# Finding the pressure that gives ScAl3N4 (Pm-3m) a target band gap

The target is a band gap of 2.56 eV (within 0.01 eV) for ScAl3N4 (Pm-3m). Calculations with r2SCAN in the unnamed plane-wave code locate the required pressure. We considered exclusively the values 0, 4, 8 and 12 GPa.

We start at 0 GPa and obtain 2.58 eV. Starting from the outermost setting produced a result that was too high. This leaves one side of the range, and 4 GPa is tried next, giving 2.56 eV. This lies within the tolerance of the target, so the search ends after two runs.